Candidates among crystals of space group R32 that contain oxygen with a prescribed band gap

Among 9 crystals of space group R32 that contain oxygen, a crystal with a band gap of 1.482 eV, within 0.100 eV, is sought. Calculations with LDA in GPAW are carried out for one candidate after another. All calculations were performed on structures previously relaxed with PBEsol.

Known values of the mean atomic mass for the candidates are given in the following table.

| candidate | mean atomic mass (u) |
|---|---|
| YScAl2O6 | 28.38 |
| BaTiAl2O6 | 33.52 |
| SrAl2PbO6 | 44.48 |
| KLiBi2O6 | 56.00 |
| NaLiTa2O6 | 48.78 |
| CsLiNb2O6 | 42.17 |
| KLiNb2O6 | 32.78 |
| GeO2 | 34.88 |
| HgGeO3 | 64.24 |

The choice was guided by earlier results for crystals of space group R32 that contain oxygen, in which the band gap is mostly smaller where the mean atomic mass is higher.

The calculation for the first candidate, KLiBi2O6, yields 0.252 eV. The last value lies below the target. Moving to a lower mean atomic mass, SrAl2PbO6 (44.48 u) is calculated, and 0.000 eV is obtained. The result for SrAl2PbO6 has moved away from the target, against the rule of thumb, so the mean atomic mass is not all that counts. The search is continued. Since the value is too low, a candidate with a lower mean atomic mass is chosen. BaTiAl2O6 (33.52 u) gives 1.550 eV. The target of 1.482 eV is matched within the tolerance by this crystal, and the search was closed after three runs.